Calculations with LDA in CP2K 2026.2 seek the pressure at which the mean nearest-neighbour distance of KYMgN2 (P-4m2) equals 2.3634 Å, within 0.0020 Å. Runs can be made at 0, 1, 2, 3 and 4 GPa only.

At 0 GPa, the first result is 2.3771 Å. So far the value was too high. The search moved to 2 GPa because pressure usually brings the atoms closer together. This run gave 2.3509 Å.

The last two runs define a straight line. It meets the target at about 1.0 GPa. The next run is at 1 GPa, the nearest setting. The result is 2.3633 Å. This is within the tolerance, and the search ended.